Selecting from point defects in crystals that contain aluminium by change in volume per atom

Target: a change in volume per atom of -3.39 % within 0.10 %, among 12 point defects in crystals that contain aluminium. Each candidate is calculated in turn with GFN1-xTB in tblite 0.8.0. Earlier calculations give the distance to the site's neighbours of each candidate:

| candidate | crystal structure | defect | mean distance to neighbours (Å) |
|---|---|---|---|
| Al3Ga3AsP5 | Pmm2 | S-doped, cell of 24 atoms | 2.4551 |
| AlIn3P4 | R3m | Zn-doped, cell of 32 atoms | 2.5691 |
| Al2In5AsP6 | Imm2 | Zn-doped, cell of 28 atoms | 2.5755 |
| AlAs | zinc blende | Be-doped, cell of 32 atoms | 2.3066 |
| AlGa2As3 | Imm2 | Si-doped, cell of 30 atoms | 2.3575 |
| Al2GaP3 | Cm | Sn-doped, cell of 24 atoms | 2.6632 |
| Al2Ga2As3P | P-4m2 | Si-doped, +0.5% biaxial strain in the (001) plane, cell of 32 atoms | 2.3453 |
| AlGa2AsP2 | Imm2 | N-doped, cell of 30 atoms | 2.1238 |
| AlGa3As3P | Cm | 8.33% Ge | 2.5967 |
| Al3As2P | Cm | Mg-doped, cell of 36 atoms | 2.4999 |
| Al5GaAs6 | Cm | S-doped, cell of 36 atoms | 2.4509 |
| AlGa3AsP3 | Amm2 | In-doped, cell of 32 atoms | 2.6281 |

Among point defects in crystals that contain aluminium, those with a larger distance to the site's neighbours have mostly had a larger change in volume per atom in earlier results, which guides the search. First candidate: Zn-doped Al2In5AsP6, 1.22 %. Above the target, so a smaller distance to the site's neighbours is tried next. Be-doped AlAs, at 2.3066 Å, gives -1.75 %. The last two results, joined linearly, point to a distance to the site's neighbours of about 2.1581 Å. Of those left, N-doped AlGa2AsP2 is closest (2.1238 Å). Result -3.35 %. This crystal is the one looked for, and the search ends here.